Dependence of the lattice parameter a of TiTaAl3Co3 (Pmm2) on pressure

Target: a lattice parameter a of 3.6004 Å ± 0.0020 Å for TiTaAl3Co3 (Pmm2). Parameter varied: pressure. Method: PBEsol, VASP 6.6.1. Calculations can be carried out at the following settings only: 0, 1.5, 3, 4.5 and 6 GPa.

The first run is made at 0 GPa and gives 3.6167 Å. The current result is too high. It is known that pressure usually shortens the lattice parameters, so the search moves to 3 GPa, where the value is 3.5990 Å. With 3.5990 Å, the run at 3 GPa satisfies the target, so the search stops here after two runs.